The task is to find a crystal with a mean nearest-neighbour distance of 2.12 Å, within 0.02 Å, among 15 crystals of space group I-4m2. Calculations run one by one with PET-OMat-S in UPET. Already available for all candidates: the mean atomic mass.

| candidate | mean atomic mass (u) |
|---|---|
| BaGaCuP2 | 67 |
| Zn2CdTe3 | 104 |
| YCoAgB2 | 55 |
| Si4C | 25 |
| GaGeSbSe4 | 83 |
| MgZn2Se3 | 65 |
| FeNiB2 | 34 |
| LaMnCuGe2 | 81 |
| Hg5Se3S2 | 130 |
| Sc5In2N7 | 39 |
| TiMoC | 52 |
| CoNi2Cu | 60 |
| NbWCN | 76 |
| Zn5TeSe4 | 77 |
| Al5Sb3As2 | 65 |

For crystals of space group I-4m2, earlier results link mean atomic mass and mean nearest-neighbour distance. A higher mean atomic mass mostly means a larger mean nearest-neighbour distance. The next candidate is chosen on that basis. The search starts with LaMnCuGe2, which gives 2.65 Å. The value is too high, so the search moves to a lower mean atomic mass. Si4C has 25 u, and its result is 2.13 Å. The target was 2.12 Å. This crystal meets it. No further candidates are needed.